We screen 17 crystals of space group Cm that contain sulfur for a Debye temperature of 201.1 K, with a tolerance of 5.0 K. Each calculation uses PET-OMat-S in UPET and treats a single candidate.

The table below lists the known mean atomic mass of each candidate.

```
candidate      mean atomic mass (u)
Sn2Pb3Se3S2                  116.01
ZnIn2SeS3                     67.17
Cd6Te3SeS2                   100.03
Mg5HgTe5S                     82.68
CdCu2PbTeS3                   83.81
Zn4Be2Te2Se3S                 66.98
Zn3HgTe2SeS                   95.37
Mg3HgSe2S2                    61.95
Ag2HgSnSe2S2                  94.64
Zn2Hg3Se2S3                   98.67
ZnHgS2                        82.52
GaAgHg2SeS3                   94.24
Ga2In2Te5S                   103.91
MgZnCd6Se5S3                  78.45
Cd6SeS5                       76.14
LiCrSeS                       42.49
MgZnCd2S4                     55.34
```

Previous results on crystals of space group Cm that contain sulfur indicate that the Debye temperature is mostly lower where the mean atomic mass is higher. The search relies on this trend.

1. The first candidate is ZnHgS2. Its Debye temperature comes out as 227.9 K.
2. Since the value is above the target, we try Ag2HgSnSe2S2, with a higher mean atomic mass of 94.64 u. This gives 176.6 K.
3. By a linear estimate, the target corresponds to a mean atomic mass of about 88.85 u. CdCu2PbTeS3, at 83.81 u, is the nearest remaining choice. It yields 202.6 K.

The target, 201.1 K, is thus met by this crystal. In total the search took three runs.